The task: find the pressure at which MoAsBr (R3m) has a density of 7.333 g/cm³, within 0.010 g/cm³. We use LDA in CP2K 2026.2 for each run. Only a fixed set of settings can be run: 0, 0.5, 1 and 2 GPa.

The first run, at 0 GPa, gives 7.214 g/cm³. The last value was too low. Since pressure raises the density, the right move is toward 0.5 GPa. The result there is 7.277 g/cm³.

A straight line through the last two points meets the target at roughly 0.94 GPa. So we try 1 GPa next. The result is 7.336 g/cm³. This is close enough to the target of 7.333 g/cm³, and we stop after three runs.